Goal: a density of 5.841 g/cm³ for BaSb2O6 (P-31m), within 0.010 g/cm³, by adjusting the biaxial strain in the (11-20) plane. Calculations: PBEsol, VASP 6.6.1. Runs are possible at -3.6, -2.4, -1.2 and 0 % and at no other settings.

Starting at -1.2 %, I get 5.669 g/cm³. The result so far is too low. Since stretching a crystal usually lowers its density, I moved to -3.6 %, which gives 5.841 g/cm³. That is within the tolerance, so the search ends here.